Target: a minimum direct gap of 0.67 eV for AlGa2As3 (I-4m2), within 0.02 eV. To get there, the biaxial strain in the (001) plane is changed and each run is calculated in VASP with PBEsol. We can set up runs at -2.4, -1.2, 0, +1.2 and +2.4 % and at no other setting.

The first setting tried is 0 %, which gives 0.83 eV.
With the value above target, the next run goes to −2.4 % to see the trend. It gives 0.93 eV.
The last two runs, joined by a straight line, put the target near +3.8 %. Next is +2.4 %, the nearest available, with 0.50 eV.
With the target bracketed by 0 % and +2.4 %, +1.2 % is tried and gives 0.67 eV.
Close enough to 0.67 eV. Stopped after four runs.